What we set out to find was the thickness of a film with (110) faces that brought the ionisation energy of InSb (zinc blende) to 4.54 eV within 0.01 eV, using PBEsol calculations in VASP. Only the settings 4.6, 6.9, 9.2 and 11.5 Å are admissible for the calculations.

At 6.9 Å, the starting point, the calculation gave 4.60 eV. That was too high, and from one run we could not tell which way to move, so we ran a second one at 9.2 Å. It gave 4.58 eV. We were moving the right way without getting there yet, so we pushed on to 11.5 Å and got 4.54 eV. That fell inside the tolerance, and we were done after three runs.

For reference, this is every run we made, listed in the order we made them.

```
thickness (Å)  ionisation energy (eV)
6.9                              4.60
9.2                              4.58
11.5                             4.54
```